The aim is to find the biaxial strain in the (001) plane at which the volume per atom of Mn2AlO4 (I4_1/amd) reaches 10.73 Å³, within 0.01 Å³. This is determined by calculations with PBE in the unnamed plane-wave code. Results may be obtained at 0, +0.5, +1 and +1.5 %, but not at intermediate or other settings.

A first calculation at 0 % gives a value of 10.61 Å³. At this stage the result was too low. It is known that stretching a crystal usually gives it more volume. Accordingly, the search moved to +0.5 %, where the calculated value was 10.67 Å³. A linear estimate from the last two runs places the target near +1.00 %. The closest available setting is +1 %, which gives 10.73 Å³. As this is within the tolerance of the target value, no further runs were made. The search required three runs.

The runs described above are listed in the following table in the order in which they were carried out.

| strain (%) | volume per atom (Å³) |
|---|---|
| 0 | 10.61 |
| 0.5 | 10.67 |
| 1 | 10.73 |